The search described below seeks the share of Ti replaced by Ta at which TiSi2 (Fddd) has a lattice parameter c of 8.5631 Å, within 0.0070 Å, with every run done with PBEsol in the unnamed code. Runs are available at 0, 25, 50, 75 and 100 % and at no other settings, which means the setting in question can only be one of these.

The search begins at 25 %, where the result is 8.5272 Å. Being too low, this value calls for a second run to settle the direction, made at 0 % and giving 8.4984 Å. A linear estimate from the last two results places the target near 56 %. The closest setting available is 50 %, where the value is 8.5674 Å. This lies within the tolerance, so the search ends here after three runs.